## GaInN2 (P3m1): adjusting biaxial strain in the (0001) plane to reach a set density

To find the biaxial strain in the (0001) plane at which the density of GaInN2 (P3m1) comes to 6.531 g/cm³ within 0.010 g/cm³, we ran PBE calculations in VASP 6.6.1. The possible settings were -3, -2, -1 and 0 %, and runs were restricted to these.

We started at 0 %, which gave 6.345 g/cm³. Because stretching a crystal usually lowers its density and the last result was too low, the next setting followed directly: -1 %. Its run gave 6.438 g/cm³. From a linear estimate through the last two runs, the target lay at about -2.0 %. We ran the nearest available setting, -2 %, and got 6.534 g/cm³. This was close enough to 6.531 g/cm³, which ended the search after three runs.